The search covers 11 crystals of three elements. For each candidate, VASP calculates the minimum direct gap with TM. The target is 1.168 eV, with a tolerance of 0.100 eV. HSE06+D3 was used for an earlier relaxation of the crystal structures.

For all candidates, the mean atomic mass is known in advance. It is listed in the following table.

| candidate | mean atomic mass (u) |
|---|---|
| Zn2Al2Se5 (P-3m1) | 64.4 |
| CdH6C2 (P2_1/c) | 15.8 |
| CSO (R3m) | 20.0 |
| Cu2GeCl6 (R-3) | 45.8 |
| InGeTe3 (R-3) | 114.0 |
| Cu2SnCl6 (R-3) | 50.9 |
| Al2Cd2Se5 (P-3m1) | 74.8 |
| AlIn2Se3 (P1) | 82.3 |
| Mg2Al2Se5 (P-3m1) | 55.3 |
| ZrCu2Cl6 (R-3) | 47.9 |
| Bi2Te2Se (R-3m) | 150.4 |

For crystals of three elements, earlier results show a trend. Where the mean atomic mass is higher, the minimum direct gap is mostly smaller. The choice of candidates follows this trend. CSO is calculated first. It gives 5.184 eV. Since the value is too high, the next crystal needs a higher mean atomic mass. Bi2Te2Se has a mean atomic mass of 150.4 u. Its calculated value is 0.369 eV. A straight line through the last two results puts the target at a mean atomic mass of about 128.8 u. Among the remaining candidates, InGeTe3 comes nearest, at 114.0 u. It gives 0.891 eV. A linear estimate from the last two results points to a mean atomic mass of about 94.7 u. The closest remaining candidate is AlIn2Se3, with 82.3 u. Its result is 1.285 eV. Search outcome: no match. The wanted crystal should have a mean atomic mass between 82.3 u and 114.0 u, according to the results and the rule that guided the search. The remaining candidates all lie outside this range. Of the crystals computed, AlIn2Se3 came closest, with 1.285 eV.